# Finding the pressure that gives Al4GeC2 (R3m) a chosen volume per atom

Using LDA in CP2K, we look for the pressure that brings the volume per atom of Al4GeC2 (R3m) to 13.507 Å³, within 0.040 Å³. Keep in mind that the settings are fixed in advance. Only 0, 2, 4 and 8 GPa can be used.

We start at 0 GPa. This gives 13.770 Å³. At this point the value is too high. It is known that pressure lowers the volume per atom, so the search moves to 4 GPa. The result there is 13.287 Å³. Following a straight line through the last two points, the target should lie near 2.2 GPa. So the next run is at 2 GPa, the closest setting, and gives 13.517 Å³. With this result close enough to 13.507 Å³, the search ends after three runs.